## Which pressure gives In4As2PN (P-42m) the right mean nearest-neighbour distance

The question here is at which pressure the mean nearest-neighbour distance of In4As2PN (P-42m) reaches 2.3648 Å, within 0.0010 Å. We'll answer it with PET-MAD-S 1.6 calculations in UPET 0.3.1. We can only run it at 0, 0.5, 1 and 2 GPa, so those are the settings to pick from.

Our first run is at 0 GPa, and it comes out at 2.3758 Å.

The value so far is too high, and we know that pressure usually brings the atoms closer together. That points us to 0.5 GPa, which gives 2.3705 Å.

The linear estimate from the last two runs puts the target at about 1.04 GPa. At 1 GPa, the nearest option, we get 2.3654 Å.

That's within the tolerance of the target, so we can stop here.